**Finding the biaxial strain in the (001) plane that gives Co7Cu (P4/mmm) a chosen volume per atom**

This search asks which biaxial strain in the (001) plane gives Co7Cu (P4/mmm) a volume per atom of 11.04 Å³, with a tolerance of 0.01 Å³. The answer comes from a series of calculations with MEAM in LAMMPS 22 Jul 2025. Only -1.5, -1, -0.5 and 0 % are available as settings for the runs, and any answer must be chosen from among them.

At 0 %, the starting point of the search, the result is 11.20 Å³. With a value that is too high, we can use what physics tells us to pick the next setting. In this case stretching a crystal usually gives it more volume, which points toward -1 %, and that setting gives 11.10 Å³. If we draw a straight line through the two most recent results, it meets the target near -1.60 %. We therefore run at -1.5 %, the closest available setting, and get 11.05 Å³. That result is close enough to the target, 11.04 Å³, and the search ends after three runs.